Our aim was to locate the thickness of a hydrogen-capped film with (111) faces at which Si (diamond) has a band gap of 0.87 eV, allowing a deviation of 0.01 eV, and we did this through a series of revPBE calculations in ABINIT. We took the crystal structures as relaxed earlier with PBEsol. The set of settings we were able to run comprises 9.4, 12.6, 15.7 and 18.8 Å and nothing else.

The first run, at 15.7 Å, gave 0.94 eV.

Since the value was above the target and one run alone gave no indication of direction, we tried 12.6 Å next and obtained 1.03 eV.

The last step went the wrong way, so we moved to the other side, to 18.8 Å, which gave 0.88 eV.

That is close enough to the target of 0.87 eV, and no further runs were needed.